# Shear strain between [010] and [001] needed to reach a target band gap for WMoO6 (Amm2)

At which shear strain between [010] and [001] does the band gap of WMoO6 (Amm2) reach 1.312 eV, within 0.010 eV? Calculations with AM05 in Quantum ESPRESSO answer this. Geometries come from an earlier relaxation with PBE. Runs are possible only at 0, +1.12, +2.25 and +3.38 %.

A first calculation at 0 % returns 1.555 eV. Starting from an extreme setting gave a value that was too high. That leaves settings on one side only, and +1.12 % comes next, with a result of 1.504 eV. That step went the right way but not far enough, so +2.25 % is next. It gives 1.414 eV. Following a straight line through the last two runs leads to about +3.5 %. At +3.38 %, nearest to that, the result is 1.316 eV. The target of 1.312 eV is met within the tolerance, and the search is complete after four runs.